Screening films that contain silver for a specified ionisation energy

Sought: one of 12 films that contain silver with an ionisation energy of 3.82 eV, within 0.10 eV. Candidates are calculated one at a time with PBE in GPAW. Values of the band gap, taken from earlier calculations, are listed for all candidates.

```json
[
  {"candidate": "Ag2S(010)", "crystal structure": "Cmcm", "film": "3.7 Å", "band gap (eV)": 2.143},
  {"candidate": "Cs2GaAgCl6(11-20)", "crystal structure": "P-3m1", "film": "7.4 Å", "band gap (eV)": 2.504},
  {"candidate": "Sr2AgAuBi2(11-20)", "crystal structure": "P-6m2", "film": "4.9 Å", "band gap (eV)": 0.590},
  {"candidate": "GaAgSbCl(11-20)", "crystal structure": "R3m", "film": "4.4 Å", "band gap (eV)": 2.051},
  {"candidate": "InAgSe2(110)", "crystal structure": "I-42d", "film": "10.9 Å", "band gap (eV)": 0.914},
  {"candidate": "Ag2SO4(001)", "crystal structure": "Fddd", "film": "6.1 Å", "band gap (eV)": 1.709},
  {"candidate": "K3Ag2Cl5(110)", "crystal structure": "–", "film": "11 Å, Ag at the surface", "band gap (eV)": 2.289},
  {"candidate": "CuAgCl2(11-20)", "crystal structure": "P3m1", "film": "3.9 Å", "band gap (eV)": 1.416},
  {"candidate": "AgInTe2(11-20)", "crystal structure": "R3m", "film": "4.7 Å", "band gap (eV)": 1.471},
  {"candidate": "InAgS2(110)", "crystal structure": "I-42d", "film": "6.3 Å", "band gap (eV)": 1.470},
  {"candidate": "CuAgAs2S2(100)", "crystal structure": "Pmn2_1", "film": "5.8 Å", "band gap (eV)": 1.078},
  {"candidate": "Cs2CuAgO2(010)", "crystal structure": "C2/m", "film": "11.8 Å", "band gap (eV)": 0.965}
]
```

Earlier results for films that contain silver show that a larger band gap mostly goes with a higher ionisation energy. This guides the choice of candidates.

Cs2GaAgCl6(11-20) is calculated first and gives 5.61 eV. This is too high, so the next candidate has a smaller band gap: AgInTe2(11-20), with 1.471 eV. It gives 5.39 eV. Too high. Next is a crystal with a smaller band gap: Sr2AgAuBi2(11-20), at 0.590 eV. It gives 3.83 eV. This meets the target within the tolerance, so the search ends here with this crystal.